# Finding the biaxial strain in the (001) plane at which InSe (C2/m) reaches a target mean nearest-neighbour distance

Calculations with PBE+D3(BJ) in VASP 6.6.1 are used to find the biaxial strain in the (001) plane at which the mean nearest-neighbour distance of InSe (C2/m) equals 2.6905 Å within 0.0006 Å. Only the settings 0, +1.2, +2.4 and +3.6 % are available for calculation, and no values in between can be run.

Starting at +3.6 %, the result is 2.7018 Å. It is known that stretching a crystal usually moves its atoms apart. Because the current value is too high, the next run used +1.2 % and obtained 2.6917 Å. The result moved the right way, though not far enough. At 0 %, the next run gives 2.6886 Å. The search ends without a match. The target of 2.6905 Å lies between the results for 0 % and +1.2 %, which are adjacent settings, yet both miss the tolerance. Of the two, +1.2 % comes closest with 2.6917 Å. Linear interpolation puts the target near +0.7 %.